For Al2SeS (P-6m2) we search for the biaxial strain in the (0001) plane that gives a mean nearest-neighbour distance of 2.3540 Å within 0.0020 Å. Each run is an LDA calculation in Quantum ESPRESSO. Calculations can be done at -3.6, -2.4, -1.2 and 0 %, and at no other setting.

The first run, at 0 %, gives 2.3645 Å. Our last value was too high, and since stretching a crystal usually moves its atoms apart, we know where to look next. The run at −2.4 % gives 2.3410 Å. Drawing a straight line through the last two points puts the target near −1.1 %. So we go to −1.2 %, which gives 2.3526 Å. This is close enough to the target of 2.3540 Å, and the search stops after three runs.